Among 11 crystals that contain copper, we seek one with a mean nearest-neighbour distance of 1.942 Å within 0.030 Å. The mean nearest-neighbour distance is calculated for one candidate at a time with SevenNet-0 in SevenNet.

Known values of mean atomic mass for the candidates are given below.

| candidate | mean atomic mass (u) |
|---|---|
| CuIr (P-3m1) | 127.9 |
| CaCuO2 (P4/mmm) | 33.9 |
| V2AlCu (P3m1) | 48.1 |
| AlCuSe2 (R3m) | 62.1 |
| Na2CuGe2O6 (P2_1/c) | 31.9 |
| NaLiCuW2O8 (P1) | 45.3 |
| LaCuSbO (P4/nmm) | 85.1 |
| Cu2HgSnS4 (I-4) | 71.8 |
| Co3NiCu2 (C2/m) | 60.4 |
| Sr2CuWO6 (Fm-3m) | 51.9 |
| Li3CuF6 (P2_1/c) | 19.8 |

For crystals that contain copper, prior data suggest that the mean atomic mass and the mean nearest-neighbour distance rise together: a higher mean atomic mass mostly coincides with a larger mean nearest-neighbour distance. This relation is used to guide the search.

We begin with Co3NiCu2, for which the mean nearest-neighbour distance comes out as 2.481 Å. With the result too high, Li3CuF6 is selected for its lower mean atomic mass (19.8 u). Its calculated value is 1.938 Å. This identifies the crystal sought, and no further candidates need to be examined.